A density of 4.96 g/cm³, within 0.02 g/cm³, was sought for Ge2SiN4 (Cc) by varying the biaxial strain in the (100) plane. All runs were performed with PBEsol in VASP 6.6.1. Results can be obtained at -1.5, 0, +1.5 and +3 %, and at no other settings.

The search was begun at 0 %, where 5.08 g/cm³ was obtained.
The result up to this point was too high. This, together with the fact that stretching a crystal usually lowers its density, led to +1.5 % being calculated next, and 4.99 g/cm³ was obtained.
The last step went in the right direction but not far enough, so the next run was made further on, at +3 %. It gave 4.90 g/cm³.
The search was concluded without success. Neighbouring settings +1.5 % and +3 % give results on either side of 4.96 g/cm³, but outside the tolerance. A linear estimate puts the target at roughly +2.0 %, while the best available result is 4.99 g/cm³, for +1.5 %.

A complete list of the runs, arranged in order of execution, is given in the following table.

```
strain (%)  density (g/cm³)
0                      5.08
1.5                    4.99
3                      4.90
```